The question here is which of 15 crystals that contain barium has a Debye temperature of 222.2 K, within 20.0 K, where the Debye temperature is calculated with r2SCAN in the unnamed code one candidate at a time.

The table below collects the volume per atom for every candidate, taken from earlier calculations.

<table>
<tr><th>candidate</th><th>volume per atom (Å³)</th></tr>
<tr><td>BaZrAg2Te4 (Cmm2)</td><td>35.23</td></tr>
<tr><td>BaSrZrTiO6 (F-43m)</td><td>13.40</td></tr>
<tr><td>BaSrZrTiO6 (I-4)</td><td>13.37</td></tr>
<tr><td>Ba3O (P6_3/mcm)</td><td>43.62</td></tr>
<tr><td>BaSnO3 (cubic perovskite)</td><td>14.10</td></tr>
<tr><td>BaSrAgSbO6 (I-4)</td><td>14.03</td></tr>
<tr><td>BaAl2 (cubic Laves)</td><td>25.67</td></tr>
<tr><td>BaCaSn2O6 (P4/mmm)</td><td>13.51</td></tr>
<tr><td>Ba2LiReO6 (Fm-3m)</td><td>13.40</td></tr>
<tr><td>BaCaTi2O6 (Fm-3m)</td><td>12.12</td></tr>
<tr><td>Ba3ZrSn2O9 (P4/mmm)</td><td>14.36</td></tr>
<tr><td>BaCa3Cl4F4 (I4mm)</td><td>18.96</td></tr>
<tr><td>BaCd2As2 (P-3m1)</td><td>27.70</td></tr>
<tr><td>BaSe (rock salt)</td><td>36.71</td></tr>
<tr><td>Ba2Hf2S3O3 (Fmmm)</td><td>19.58</td></tr>
</table>

Among crystals that contain barium, a larger volume per atom has mostly gone together with a lower Debye temperature in earlier results. We use this to choose the next candidate.

For BaSnO3, the first candidate, the calculation yields 517.2 K. Because the result is too high, we choose BaCd2As2 next, whose volume per atom of 27.70 Å³ is larger. Its value is 240.8 K. That matches the target of 222.2 K closely enough, and this crystal is the one the search was after.